**Searching among crystals that contain arsenic for a given density**

We now seek, among 13 crystals that contain arsenic, a crystal with a density of 4.543 g/cm³, allowing 0.200 g/cm³. The density is obtained with PBEsol in GPAW 26.7.0 for one candidate after another.

Before any calculation, we have the mean atomic mass of each candidate, as listed below.

```
candidate     structure  mean atomic mass (u)
KNaMn2Fe2As4       Cmm2                 58.33
Ga3AlAs4          Pm-3m                 66.98
BaSrIn2As2           Pm                100.74
Al3BSbAs3          Ima2                 54.79
Ga3AsP2           I-4m2                 57.67
SrMn2As2          P-3m1                 69.47
TaWMo2As6            Cm                100.62
B2SbAs             P3m1                 54.58
Sr2AsH           P4/mmm                 62.79
Al3Ga4As7            P1                 63.16
BAs                R-3m                 42.87
Mg3AsP             Cmme                 35.76
TlAs2            P6/mmm                118.07
```

The choice is guided by what earlier results show for crystals that contain arsenic: a higher mean atomic mass usually comes with a higher density.

First we calculate Al3BSbAs3, which gives 4.183 g/cm³.

The result lies below the target. We therefore turn to a crystal with a higher mean atomic mass, namely KNaMn2Fe2As4 (58.33 u), and obtain 5.294 g/cm³.

This is too high, so the next candidate should have a lower mean atomic mass: Ga3AsP2, with a mean atomic mass of 57.67 u. It gives 4.478 g/cm³.

This crystal satisfies the search, which ends here after three runs.